### Shear strain ε_xz and the energy above the undeformed crystal of SnO2 (rutile)

At which shear strain ε_xz does the energy above the undeformed crystal of SnO2 (rutile) reach 0.5 meV/atom, within 0.2 meV/atom? Calculations with PBEsol in the unnamed code answer this. Only the settings +0.33, +0.67, +1, +1.33, +1.67 and +2 % are available for runs.

We start at +1.33 %. The result is 2.4 meV/atom. The current result is too high. Because the energy rises as the crystal is deformed further, the search turned to +0.33 %, which gave 0.1 meV/atom. The results at +0.33 % and +1.33 % lie on either side of the target. The next setting, +1 %, lies between them. It gives 1.3 meV/atom. The runs at +0.33 % and +1 % bracket the target. So we try +0.67 %, which lies between them. The result is 0.6 meV/atom. This is within the tolerance, and the search ends.